We calculate the lattice parameter a of 10 crystals of space group P6_3mc that contain carbon one by one with PET-OMat-S+D3(BJ) in UPET until one reaches 3.3259 Å within 0.0100 Å.

The mean atomic mass of each candidate is already known and appears in the following table.

| candidate | mean atomic mass (u) |
|---|---|
| TiGeC2 | 36.1 |
| VGaC2 | 36.2 |
| NbInC2 | 57.9 |
| TaInC2 | 79.9 |
| TaGaC2 | 68.7 |
| HfSiC2 | 57.6 |
| TiSiC2 | 25.0 |
| SiSnC2 | 42.7 |
| GeSiC2 | 31.2 |
| VBiC2 | 71.0 |

Earlier results establish a rule that holds for crystals of space group P6_3mc that contain carbon: the mean atomic mass and the lattice parameter a mostly rise together. This rule steers the search.

Our first calculation, for VBiC2, gives a lattice parameter a of 3.3834 Å.

The value exceeds the target, so we move to NbInC2, whose mean atomic mass of 57.9 u is lower. It gives 3.5599 Å.

The result for NbInC2 moves away from the target, against the rule of thumb, so the mean atomic mass does not decide the matter on its own. To bring the result down, we take a crystal with a lower mean atomic mass, namely TiSiC2 at 25.0 u. Its result is 3.2090 Å.

A linear estimate from the last two results places the target near a mean atomic mass of 36.0 u. The nearest remaining candidate is TiGeC2 (36.1 u), which yields 3.2630 Å.

A straight line through the last two results crosses the target at a mean atomic mass near 49.0 u. We therefore calculate SiSnC2, whose mean atomic mass of 42.7 u is closest, and get 3.3236 Å.

This crystal meets the target of 3.3259 Å, and the search stops.